## Finding the pressure that gives SiC (wurtzite) a chosen elastic constant C13

The question here is at which pressure the elastic constant C13 of SiC (wurtzite) comes to 69.26 GPa, to within 0.90 GPa. Calculations with PBEsol in Quantum ESPRESSO 7.5 are used to find it. Only the following settings can be computed: 0, 2, 4 and 6 GPa.

At 0 GPa, the first calculation yields 57.39 GPa. Since the first run sat at an extreme setting and gave too low a value, only one direction is left to search. The next run used 2 GPa. It gave 63.05 GPa. A straight line through the last two runs reaches the target at about 4.2 GPa. The nearest setting available is 4 GPa, which gives 68.74 GPa. That lies close enough to the target of 69.26 GPa, and the search is complete after three runs.